The question here is which of 10 crystals that contain nitrogen has a refractive index of 2.179, within 0.010. The refractive index is calculated with r2SCAN in the unnamed code, one candidate at a time.

From earlier calculations, the minimum direct gap of each candidate is already known. Here they are:

\begin{tabular}{lrr}
\hline
candidate & structure & minimum direct gap (eV) \\
\hline
Si2GeSn3N8 & Cm & 1.6 \\
Sc2AlGaN4 & I-4 & 3.3 \\
CuCSN & R3m & 2.8 \\
Si2N2O & Cmc2\_1 & 5.6 \\
HfSi3Ge2N8 & Cc & 3.5 \\
ZrSi3Ge2N8 & Cc & 3.5 \\
GaN & wurtzite & 2.4 \\
Si3Ge2SnN8 & Cc & 3.3 \\
AlN & rock salt & 6.5 \\
AlN & wurtzite & 4.9 \\
\hline
\end{tabular}

The choice was guided by earlier results for crystals that contain nitrogen, where those with a larger minimum direct gap mostly had a lower refractive index.

The first candidate was Si2GeSn3N8, with a refractive index of 2.518.

Since the result is above the target, I moved to a larger minimum direct gap and took ZrSi3Ge2N8 (3.5 eV), which gave 2.179.

Since that is close enough to 2.179, this crystal is the one the search was meant to find, and the search ends after two runs.